You want to know what shear strain ε_xy brings the energy above the undeformed crystal of W (bcc) to 5.7 meV/atom, give or take 0.5 meV/atom. I find out with PBE in the unnamed code. The available runs cover +0.29, +0.57, +0.86, +1.14, +1.43, +1.71 and +2 %, with nothing in between.

I start at +0.29 % and get 0.2 meV/atom. At this point the result is too low, and the energy rises as the crystal is deformed further. That points to +1.14 %, and the run there gives 3.7 meV/atom. Since the last step goes the right way without getting there, I try +1.43 %, further on, and get 5.8 meV/atom. This meets the target 5.7 meV/atom within the tolerance, so no further runs are needed.